# Search over biaxial strain in the (0001) plane for a target minimum optical phonon frequency in Ti2SiGe (P-6m2)

This entry records the search for the biaxial strain in the (0001) plane at which the minimum optical phonon frequency of Ti2SiGe (P-6m2) reaches 177.0 cm⁻¹, within 0.4 cm⁻¹. Each run is a PBEsol calculation performed in VASP 6.6.1. Calculations are available only at the following settings: -2.4, -1.6, -0.8 and 0 %.

A first calculation at 0 % returns 179.3 cm⁻¹.

At the extreme setting used first, the value was too high. This leaves only the settings on one side to be tried. The run at −0.8 % gives 177.2 cm⁻¹. This value meets the target of 177.0 cm⁻¹ within the tolerance, which concludes the search.